Question: for which pressure is the volume per atom of GaBN2 (P-62m) equal to 10.450 Å³, within 0.040 Å³? I settle it with calculations at the LDA level in VASP 6.6.1. Runs are only possible at 0, 0.5, 1 and 2 GPa.

Starting at 0 GPa, I get 10.864 Å³. The result is too high. I know that pressure lowers the volume per atom, so the next setting is 1 GPa. It gives 10.589 Å³. The last step went the right way but not far enough, so I go on to 2 GPa. It gives 10.367 Å³. No setting meets the tolerance. 1 GPa and 2 GPa are neighbours and bracket the target of 10.450 Å³, yet both miss it. I take 2 GPa as the closest, with 10.367 Å³, and note that linear interpolation puts the target at about 1.63 GPa.

All runs from the steps above are listed below in the order I made them.

| pressure (GPa) | volume per atom (Å³) |
|---|---|
| 0 | 10.864 |
| 1 | 10.589 |
| 2 | 10.367 |